AlSb (zinc blende): volume per atom controlled by biaxial strain in the (111) plane

At which biaxial strain in the (111) plane does AlSb (zinc blende) attain a volume per atom of 30.0 Å³, to within 0.1 Å³? This was determined from r2SCAN+SOC calculations performed with VASP. Calculations are available only at the following settings: 0, +1, +2 and +3 %.

We began at 0 %, which yields 29.6 Å³. It is known that stretching a crystal usually gives it more volume. As the value so far was too low, the search moved to +2 %, where the result was 30.4 Å³. A linear estimate from the last two results places the target near +1.0 %. At the closest available setting, +1 %, we obtain 30.0 Å³. With the target of 30.0 Å³ reproduced within the tolerance, the search is complete.